The biaxial strain in the (001) plane is adjusted until the volume per atom of GaB2N3 (Imm2) lies within 0.020 Å³ of 7.637 Å³. Each run uses PBEsol as implemented in SIESTA. Each calculation must use one of the settings -1.6, -0.8, 0, +0.8 and +1.6 %. Settings outside this list are not available.

The first run, at 0 %, gives 7.488 Å³. The last result was too low. The correction follows from the fact that stretching a crystal usually gives it more volume. The next run was made at +0.8 %. This gave 7.569 Å³. Following a straight line through the two latest results, the target should lie near +1.47 %. The run is made at +1.6 % and yields 7.648 Å³. The target was 7.637 Å³, and this result lies within the tolerance. The search therefore ends.